## Finding the biaxial strain in the (0001) plane at which Cs2O (R-3m) reaches a target mean nearest-neighbour distance

Question: what biaxial strain in the (0001) plane gives Cs2O (R-3m) a mean nearest-neighbour distance of 2.8013 Å, within 0.0020 Å? The runs below use WC as implemented in Quantum ESPRESSO. I can run calculations only at the following settings: -1, 0, +1 and +2 %.

Starting at 0 %, I get 2.8107 Å.

The value so far is too high. Since stretching a crystal usually moves its atoms apart, I moved to -1 %, which gives 2.8003 Å.

It matches the target of 2.8013 Å within the tolerance. Search complete.